At which pressure does HfO2 (Pnma) have a static permittivity of 26.10, within 0.10? To find out, we run PBE calculations in VASP at several settings. Here the available settings are 0, 1.5, 3 and 4.5 GPa, and results exist for no others.

We begin at 0 GPa and obtain 28.52.

We started at one end of the available settings, and the value there is too high. Only the settings on the opposite side can help, so the next run uses 1.5 GPa and yields 27.63.

On a straight line through the last two points, the target lies at about 4.1 GPa. The closest setting we can use is 4.5 GPa, and there the result is 26.08.

Since this lies within the tolerance of the target value, we stop here, having made three runs in total.